**Search over biaxial strain in the (001) plane for a target in-plane stress in Fe8Co5Pd3 (Cmm2)**

For Fe8Co5Pd3 (Cmm2) we set out to find the biaxial strain in the (001) plane at which its in-plane stress reaches -7.826 GPa, within 0.800 GPa, by calculation with PBE in VASP. Our runs are restricted to -3, -1.5, +1.5 and +3 %, which means any answer must come from among these points.

A first run at -1.5 % yielded -4.156 GPa. Since more stretching needs more tensile stress, and the value found so far was too high, the search shifted to -3 %, where the result was -8.346 GPa. That is close enough to the target of -7.826 GPa, and no further runs were needed.